**Matching a wanted band gap within a set of crystals that contain germanium**

Using LDA in Quantum ESPRESSO, we calculate the band gap of 10 crystals that contain germanium one by one until a value of 1.41 eV, within 0.20 eV, turns up. The crystal structures had been relaxed with PBE before these calculations. The table below gives the known mean atomic mass of every candidate.

```
candidate,structure,mean atomic mass (u)
LaPt2SiGe,P4/nmm,125.96
GeO2,Pbcn,34.88
Ni3PdGe4,Pm,71.63
Co3PdGe4,Pm,71.72
GeSn3O8,P2/m,46.40
ZrHfSiGeO8,I-4,41.54
ZnGeO2,Pmn2_1,42.50
Ni2Pt2SiGe,P-6m2,101.38
W5Si9Ge,Fmm2,82.97
Si2GeO6,C2,24.98
```

The choice is guided by earlier results for crystals that contain germanium, where a higher mean atomic mass mostly went along with a smaller band gap.

We start with GeSn3O8. Its band gap comes out as 0.50 eV.

Because the result is too low, GeO2 is calculated next. Its mean atomic mass of 34.88 u is lower, and it yields 1.42 eV.

That matches the target within the tolerance. This crystal is the one we were looking for.